Search over biaxial strain in the (001) plane for a chosen minimum direct gap of Y2AlGa2InN6 (P1)

Search over biaxial strain in the (001) plane for Y2AlGa2InN6 (P1): the minimum direct gap should come to 2.18 eV within 0.01 eV. Calculations: PBE, CP2K. Runs are limited to -0.8, 0, +0.8 and +1.6 %.

First run at 0 %: 2.24 eV.

This is too high, but one point gives no direction. Trying +0.8 %, which gives 2.18 eV.

That is near enough to 2.18 eV, so the search ends after two runs.